### Screening of crystals that contain vanadium for a target Young's modulus

The task was to find which of 15 crystals that contain vanadium had a Young's modulus of 93 GPa, within 10 GPa. The Young's modulus was calculated with PET-OMat-S in UPET 0.3.1 for one candidate at a time.

The table below lists the formation energy of each candidate, taken from earlier calculations.

\begin{tabular}{lrr}
\hline
candidate & structure & formation energy (eV/atom) \\
\hline
MgVAsP & P-6m2 & -0.421 \\
VMoB4 & P-6m2 & -0.522 \\
VNi2 & Immm & -0.225 \\
TaNbVC3 & Imm2 & -0.507 \\
V2Zn5Pt & C222 & -0.075 \\
V2GeSn & Pmmm & 0.130 \\
Zr2VCN2 & Immm & -1.230 \\
Ti2VMn4W & R-3m & -0.298 \\
V2FePd & P4/mmm & -0.161 \\
VCo2Pb & Heusler & 0.294 \\
Ta2V2Si7Ge & Imm2 & -0.332 \\
VNi4Mo & Pmmn & -0.164 \\
VNiCu & Imm2 & -0.070 \\
TiVN2 & P-3m1 & -1.403 \\
Ta2Nb2VC5 & Imm2 & -0.536 \\
\hline
\end{tabular}

Earlier results for crystals that contain vanadium showed that those with a higher formation energy mostly had a lower Young's modulus, and this was used to guide the choice of candidates.

For the first candidate, VNi4Mo, the Young's modulus was 246 GPa. This was too high, so a crystal with a higher formation energy was chosen next: VCo2Pb, whose formation energy was 0.294 eV/atom. It gave 94 GPa. The search finished with VCo2Pb, whose result of 94 GPa met the target after two runs.